# Matching the lattice parameter a of LuYGa2O6 (I-42m) to a goal through the pressure

Using PET-MAD-S 1.6 in UPET, we look for the pressure that brings the lattice parameter a of LuYGa2O6 (I-42m) to 5.302 Å, with a tolerance of 0.005 Å. The available settings are limited to 0, 2.5, 5, 7.5 and 10 GPa.

At 0 GPa, the first calculation yields 5.333 Å. Our current value is too high, and pressure usually shortens the lattice parameters. The search therefore moves to 5 GPa, which gives 5.277 Å. From a straight line through the previous two runs, the estimate is about 2.8 GPa. The next run is at 2.5 GPa, as near to it as we can get, giving 5.304 Å. The result falls within the tolerance, so the search is finished after three runs.